Among 10 crystals that contain oxygen, which has a density of 3.5 g/cm³, within 0.2 g/cm³? We calculate the density for one candidate after another with PBEsol in SIESTA 5.4.2.

The candidates and their known mean atomic masses:

```
candidate	mean atomic mass (u)
MgO (rock salt)	20.2
SrLaCuO4 (I4mm)	50.6
Li6SbAsO8 (P2)	22.9
ZrHfO4 (P4/nbm)	55.6
ZrHfSiO6 (P2)	43.8
CuHgO2 (P3m1)	74.0
Re2MoO9 (Cmmm)	51.0
CaWO4 (I4_1/a)	48.0
Sr2CuO4 (I4/mmm)	43.3
HfNb3O8 (Pmmm)	48.8
```

Among crystals that contain oxygen, a higher mean atomic mass mostly goes with a higher density, according to earlier results. The search uses this rule.

For HfNb3O8, the first candidate, the calculation gives 6.8 g/cm³. This result is too high. A crystal with a lower mean atomic mass is tried next. That is Li6SbAsO8, with a mean atomic mass of 22.9 u. It gives 4.1 g/cm³. The value exceeds the target, so the choice moves to a lower mean atomic mass. MgO (20.2 u) gives 3.5 g/cm³. This crystal is the one sought, and the search ends.